The aim is to find which of 8 crystals of four elements has a minimum direct gap of 2.696 eV, within 0.050 eV. The minimum direct gap is calculated for one candidate at a time, with PBE0 in VASP. The geometries used here come from an earlier relaxation with PBE+D3(BJ).

For all candidates, the mean atomic mass is known in advance. It is listed in the following table.

```
candidate	mean atomic mass (u)
ZrHfCl4F4 (P2)	48.75
Cu2WSe2S2 (Fmm2)	76.14
Hf2TiSe3S3 (P3m1)	81.99
W3MoTe2Se6 (Pmm2)	114.71
ZrHf2Se2S4 (P3m1)	81.60
HfSnSe3S (P3m1)	94.36
In8Te2Se3S3 (P3m1)	94.18
WMoSe2S2 (P3m1)	83.64
```

For crystals of four elements, earlier results link mean atomic mass and minimum direct gap. Those with a higher mean atomic mass mostly have a smaller minimum direct gap. This relation guides the choice. Cu2WSe2S2 is calculated first. The result is 2.818 eV. The result is above the target. The next candidate, ZrHf2Se2S4, has a higher mean atomic mass of 81.60 u and gives 2.720 eV. The result meets the target of 2.696 eV within the tolerance. This crystal is the one sought, and the search ends after two runs.